Which of 13 crystals that contain indium has a minimum direct gap of 2.156 eV, within 0.100 eV? This is answered by calculating the minimum direct gap of one candidate at a time, with BLYP in SIESTA 5.4.2. The calculations use structures that had first been relaxed with PBEsol. Each candidate's mean atomic mass was available from the start and is listed below.

```
candidate	structure	mean atomic mass (u)
AlGaIn2O6	P-6m2	42.2
Al2GaInO6	P-6m2	33.5
Sc3In2N5	I4/mmm	43.5
YSc3In3N7	R3m	47.6
ScAlInN3	P3m1	38.1
Sc2GaInO6	P-6m2	37.0
AlGa3In2N6	Cm	45.8
AlGaInN3	P3m1	42.3
AlInO3	R32	38.0
AlInBN3	P3m1	32.4
In2CdSe4	spinel	94.0
Al3InO6	Cm	29.2
AlGaIn2S6	P-6m2	51.9
```

Among crystals that contain indium, earlier results suggest that the minimum direct gap mostly falls as the mean atomic mass rises. The search uses this to choose the next candidate. For the first candidate, Al3InO6, the calculation gives 3.429 eV. The last result is too high, so a crystal with a higher mean atomic mass is next: YSc3In3N7, whose mean atomic mass is 47.6 u. It gives 1.397 eV. Drawing a straight line through the last two points gives a mean atomic mass of roughly 40.7 u for the target, and the nearest remaining candidate, AlGaIn2O6 (42.2 u), yields 2.198 eV. This is the crystal that was looked for, found after three runs.